## Finding the pressure at which CaCuSnO4 (I4mm) reaches a chosen lattice parameter c

This part asks at which pressure the lattice parameter c of CaCuSnO4 (I4mm) comes to 11.68 Å, with a tolerance of 0.01 Å. To answer this, calculations were run with MACE-MPA-0 in MACE. It should be kept in mind that runs are possible only at 0, 1.5, 3 and 6 GPa.

The search starts at 0 GPa, where the result is 11.77 Å.

At this stage the value is too high. Since pressure usually shortens the lattice parameters, the search moved to 1.5 GPa, and the calculation there gave 11.68 Å. With this value inside the tolerance, the search is finished.